Searching among films that contain selenium for a target ionisation energy

Which of 8 films that contain selenium has an ionisation energy of 4.659 eV, to within 0.040 eV? To answer this, the ionisation energy is calculated with revPBE in GPAW for one candidate at a time. Relaxation of the crystal structures was carried out in advance with PBEsol. Earlier calculations provide the band gap for every candidate, as given in the following table.

| candidate | crystal structure | film | band gap (eV) |
|---|---|---|---|
| ZnCdTeSe(11-20) | P3m1 | 4.3 Å | 2.76 |
| Mg2Zn2TeSe3(11-20) | – | 8 Å, Te at the surface | 2.51 |
| Zn2TeSe(110) | – | 8 Å, Te at the surface | 1.81 |
| LaBiSe2O(100) | P4/nmm | 8.2 Å | 0.81 |
| Ge3Sn3Te3SeS2(010) | Cm | 18.6 Å | 0.57 |
| PbSe(110) | rock salt | 4.3 Å | 1.59 |
| Zn2SeO(110) | – | 8 Å, O at the surface | 0.64 |
| Pb2SeS(11-20) | R-3m | 4.2 Å | 1.71 |

In earlier results for films that contain selenium, the band gap and the ionisation energy mostly rise together, those with a larger band gap having a higher ionisation energy. This serves as a guide to the choice. The first calculation, for ZnCdTeSe(11-20), gives an ionisation energy of 5.587 eV. The result lies above the target. A candidate with a smaller band gap is therefore selected, namely PbSe(110), at 1.59 eV, and its calculation yields 4.491 eV. On a linear estimate, the target should be met at a band gap near 1.77 eV. Zn2TeSe(110), with a band gap of 1.81 eV, is the nearest of the remaining crystals and gives 4.936 eV. A linear estimate from the last two results suggests a band gap of roughly 1.67 eV. Among the candidates left, Pb2SeS(11-20) (1.71 eV) is nearest, and its calculation yields 4.684 eV. With this value, the crystal meets the target of 4.659 eV and the search is complete after four runs.